The target was a volume per atom of 22.9 Å³ for InAs (zinc blende), within 0.3 Å³, reached by varying the share of In replaced by Al. The calculations used PBEsol+D3 in SIESTA. Runs were possible only at 0, 25, 50, 75 and 100 %.

The search started at 25 %, which gave 26.7 Å³. One run above the target left the direction open, so the next was made at 0 %. It gave 28.2 Å³. A linear estimate from the last two runs put the target near 88 %. The run at 100 %, the closest setting available, gave 22.9 Å³. The run at 100 % gave 22.9 Å³, which met the target of 22.9 Å³. In total, three runs were made.